# Choice of the biaxial strain in the (001) plane for a prescribed mean nearest-neighbour distance of Al4Co2NiIr (Pmmm)

We determine the biaxial strain in the (001) plane at which the mean nearest-neighbour distance of Al4Co2NiIr (Pmmm) reaches 2.4586 Å within 0.0005 Å, using PBEsol calculations in VASP. Calculations are available only at the following settings: -2.25, -1.5, -0.75 and 0 %.

The search starts at 0 %, giving 2.4681 Å. The result so far is too high. Given that stretching a crystal usually moves its atoms apart, -0.75 % is chosen next and yields 2.4632 Å.

Taking the last two results as linear gives about -1.45 % for the target. The nearest available setting is -1.5 %, with 2.4604 Å. The linear estimate is -1.98 %. The nearest setting, -2.25 %, is calculated next and gives 2.4585 Å. As this is within tolerance of the target value, no further runs are needed.